We looked for a crystal with a density of 8.32 g/cm³, give or take 0.20 g/cm³, among 15 crystals of space group R-3m. Candidates were calculated one by one with PBEsol in VASP.

For each candidate, the mean atomic mass is already available:

```
candidate	mean atomic mass (u)
BaSrZrHfO6	59.07
Cd4SnSe5	96.32
AlCu4	56.23
Fe2NiRu	67.86
LuTlTe2	158.64
Li4IN	28.11
Zn4CdTe4Se	96.33
Ni2PdPt	104.72
MgCdS2	50.21
LiMoO2	33.72
CoCu4Ru	69.03
NiSnTe2	108.15
Al3Pt	69.01
MgPtO2	62.85
Cs2CdSeSO6	53.20
```

In earlier results for crystals of space group R-3m, the ones with a higher mean atomic mass have mostly had a higher density too. We use this to pick the next candidate.

The search begins with Li4IN, at 3.06 g/cm³. Since that is too low, we pick Cd4SnSe5, whose mean atomic mass is higher at 96.32 u. Its result is 6.93 g/cm³. Drawing a straight line through the last two points, the target should sit near a mean atomic mass of 120.82 u. NiSnTe2 is nearest among those left, with 108.15 u, and comes out at 7.74 g/cm³. Too low. We move to a higher mean atomic mass and try LuTlTe2 (158.64 u), which gives 8.23 g/cm³. That matches the target of 8.32 g/cm³, so the search ends here.